For NbSbCl8 (C2/m), the pressure that gives a lattice parameter c of 10.42 Å within 0.01 Å is determined with PBE+D3(BJ), using VASP. No settings other than 0, 0.5, 1 and 2 GPa can be used for runs.

A value of 10.57 Å results from the initial run at 0 GPa. Because pressure usually shortens the lattice parameters, and the value so far is too high, the search was moved to 0.5 GPa. A value of 10.48 Å was found.

From a straight line through the two most recent results, the target is expected near 0.83 GPa. At 1 GPa, the closest available setting, 10.42 Å is obtained. This is within the tolerance, and the search ends after three runs.